**Searching crystals of space group I-4m2 that contain phosphorus for a target minimum direct gap**

Which of 10 crystals of space group I-4m2 that contain phosphorus has a minimum direct gap of 1.7 eV, within 0.1 eV? We calculate the minimum direct gap one candidate at a time with PBE in SIESTA 5.4.2. For each candidate, we already know the volume per atom from previous calculations. The table collects these values.

| candidate | volume per atom (Å³) |
|---|---|
| Al3Ga2In2P7 | 22.71 |
| Ga3As2P | 23.20 |
| Al3SbP2 | 23.96 |
| Ga5AsP4 | 21.83 |
| AlIn2AsP2 | 25.61 |
| In5AsP4 | 27.50 |
| Al3As2P | 22.94 |
| Al6GaP7 | 21.11 |
| Ga3SbP2 | 24.09 |
| B3SbP2 | 14.02 |

Earlier results for crystals of space group I-4m2 that contain phosphorus show that those with a larger volume per atom mostly have a smaller minimum direct gap. We use this to guide the choice. For In5AsP4, the first candidate, we get 0.2 eV. We need a higher result, so we take Al6GaP7, with a smaller volume per atom of 21.11 Å³. The calculation gives 1.6 eV. That makes this crystal the one we want, and we stop here.